# Screening crystals of space group P2 for a specified formation energy

Target: a formation energy of -1.691 eV/atom ± 0.070 eV/atom. Candidates: 8 crystals of space group P2. Method: LDA, GPAW 26.7.0, one candidate per run. Values of volume per atom from earlier calculations are given for all candidates in the table below.

```
candidate  volume per atom (Å³)
SiGeSnO6                 16.954
Sc2TaNbO8                11.136
SiSnPbO6                 19.086
SiSnCO6                  12.462
GaSiGe2                  17.106
HfTi2VO8                 11.507
HfSiSnO6                 19.563
YScTa2O8                 11.458
```

Earlier work on crystals of space group P2 shows that a larger volume per atom is mostly found together with a higher formation energy, and this is used to direct the search.

First to be calculated is YScTa2O8, with -3.596 eV/atom. Too low. Moving to a larger volume per atom, the search takes SiGeSnO6, whose volume per atom is 16.954 Å³, and obtains -2.084 eV/atom. Estimate (straight line through the last two results): volume per atom about 18.383 Å³. Nearest remaining: SiSnPbO6 (19.086 Å³). Result: -1.694 eV/atom. This crystal is therefore the one sought, and no further candidates are examined.